How the pressure sets the effective hole mass of ZrPCl (P-4m2)

Using VASP 6.6.1 with PBEsol, we search for the pressure at which the effective hole mass of ZrPCl (P-4m2) comes to 0.892 mₑ within 0.004 mₑ. The calculations are limited to a fixed set of settings, namely 0, 0.5, 1 and 2 GPa.

The search begins at 0 GPa, with a result of 0.915 mₑ. With the first run already at an end of the range and its value too high, there was just one direction left to go. Moving that way to 1 GPa gave 0.866 mₑ.

A linear estimate from the last two results puts the target near 0.47 GPa. We therefore run at 0.5 GPa, the closest available setting, and obtain 0.891 mₑ. With the result inside the tolerance around the target of 0.892 mₑ, the search is complete.